### Selecting among crystals of space group P2/m by volume per atom

Which of 9 crystals of space group P2/m has a volume per atom of 12.392 Å³, within 0.300 Å³? The volume per atom is calculated with vdW-DF-cx in SIESTA, one candidate at a time.

The mean atomic mass of each candidate is already known and is listed below.

```
candidate  mean atomic mass (u)
WSnSe4                    103.1
VPtTe2S2                   94.2
TaPtTe2S2                 115.9
SnSeS                      76.6
HfPtTe4                   147.3
TiPtSe4                    93.1
NbPtTe2S2                 101.2
TaVO5                      44.6
PtReS4                     84.9
```

The choice of candidate rests on a trend from earlier results for crystals of space group P2/m. Those with a higher mean atomic mass mostly show a larger volume per atom.

1. The calculation for VPtTe2S2, the first candidate, gives 21.816 Å³.
2. The result is too high. With a lower mean atomic mass of 44.6 u, TaVO5 is next and gives 12.530 Å³.

Its value matches the target of 12.392 Å³ within the tolerance, so this is the crystal we were looking for.